For LiNbO3 (R-3), the biaxial strain in the (10-10) plane is sought at which the volume per atom equals 11.23 Å³ to within 0.03 Å³. Each run uses PET-OMAD-S in UPET 0.3.1. Calculations are available only at -1.2, 0, +1.2 and +2.4 %.

At 0 %, the first run yields 11.03 Å³. Given that stretching a crystal usually gives it more volume and that the present value is too low, the next run uses +2.4 %. Its result is 11.39 Å³. A straight line through the two latest runs meets the target at roughly +1.3 %. The next run is therefore at +1.2 %, the nearest available setting, giving 11.21 Å³. The target value 11.23 Å³ is reached within the tolerance, which ends the search.